The question is which pressure brings the density of ZrTiSi4 (Amm2) to 4.97 g/cm³, within 0.02 g/cm³. Calculations with PBEsol in VASP answer it. Runs are possible only at 0, 4, 8 and 12 GPa.

First setting: 4 GPa. Result: 4.73 g/cm³.

So far the result is too low. Since pressure raises the density, the next setting is 8 GPa. It gave 4.85 g/cm³.

The linear estimate from the last two runs is about 12.0 GPa. The closest setting on offer is 12 GPa. The result is 4.96 g/cm³.

This meets the target of 4.97 g/cm³ within the tolerance. The search stops after three runs.